The aim of this part of the work was to locate the thickness of a film with (10-10) faces for which the density of states near the Fermi level of NbMo2 (P-3m1) equals 1.211 states/eV per atom within a tolerance of 0.030 states/eV per atom. The calculations were carried out with PBEsol in CP2K 2026.2. Structural relaxation had been carried out separately with r2SCAN before the properties were computed. Since runs are possible only at 3.9, 7.7, 11.6 and 15.5 Å, the answer is restricted to these values.

The first calculation, at 15.5 Å, gives 0.714 states/eV per atom. With the first run at the edge of the range giving too low a value, the search could continue in one direction only, and the run at 7.7 Å then gave 0.828 states/eV per atom. The last step moved the value in the right direction but not far enough, so we continued to 3.9 Å, which gives 1.222 states/eV per atom. This value lies within the tolerance, so the search was complete after three runs.